## Candidate search for a given substitution energy among sulfur-doped crystals

Search among 12 sulfur-doped crystals for a substitution energy of 3.94 eV, within 0.10 eV. Method: PBE in the unnamed plane-wave code, one candidate per run.

For each candidate, the change in volume per atom is already available from earlier calculations. Values are listed below.

```
candidate     crystal structure                     defect  change in volume (%)
In2AsP                    P-4m2  S-doped, cell of 32 atoms                  0.44
Ga2SbAs                     R3m  S-doped, cell of 28 atoms                  0.64
BaSrCa2N2Cl2                R3m  S-doped, cell of 32 atoms                 -0.29
Rb3As                  P6_3/mmc  S-doped, cell of 24 atoms                 -0.22
FeNiB2                   Pmn2_1  S-doped, cell of 32 atoms                  3.19
Si3Ge3N8                    P-6  S-doped, cell of 42 atoms                  3.28
Si2GeN4                    Imma  S-doped, cell of 28 atoms                  5.25
MgZn2O3                    Pmm2  S-doped, cell of 48 atoms                  2.36
TaWMoP3                    P3m1  S-doped, cell of 24 atoms                 -0.10
Al7As5P2                    R3m  S-doped, cell of 42 atoms                 -0.55
Zr6CN3                       R3  S-doped, cell of 30 atoms                  2.75
GaAlP2                      R3m  S-doped, cell of 28 atoms                  0.34
```

Among sulfur-doped crystals, a larger change in volume per atom mostly goes with a higher substitution energy, according to earlier results. The search uses this.

1. The search begins with S-doped Al7As5P2, which gives 0.30 eV.
2. That is too low. Next comes a crystal with a larger change in volume per atom: S-doped Si3Ge3N8, at 3.28 %. It gives 3.90 eV.

This is the crystal that was sought. The search ends.